## A search among crystals of space group P-6m2 for a prescribed Debye temperature

The question addressed here is which of 12 crystals of space group P-6m2 has a Debye temperature of 478 K, within 20 K. The Debye temperature is calculated with r2SCAN in the unnamed plane-wave code, one candidate at a time.

The known mean atomic masses of the candidates are listed in the table below.

```
candidate  mean atomic mass (u)
Zr2TaNbN4                 64.04
W2SiGe                   117.10
TaNbC2                    74.47
W2SiC                    101.94
InCu2Sb                   90.92
TaMo3N4                   65.60
TiNbN2                    42.20
ZrHfN2                    74.43
Ta2AsP                   116.95
Cu3Ag3Sn2                 93.96
VW2N3                     76.77
CuIr3                    160.05
```

In earlier results for crystals of space group P-6m2, the mean atomic mass and the Debye temperature mostly move in opposite directions: a higher mean atomic mass goes with a lower Debye temperature. This is used to select candidates.

The search begins with Zr2TaNbN4, which gives 629 K. The result lies above the target. Moving to a higher mean atomic mass, the next candidate is InCu2Sb, at 90.92 u, and it gives 268 K. A straight line through the last two results puts the target at a mean atomic mass of about 75.28 u. TaNbC2 comes nearest among those left, at 74.47 u. It gives 488 K. This crystal is therefore the one sought, and the search ends.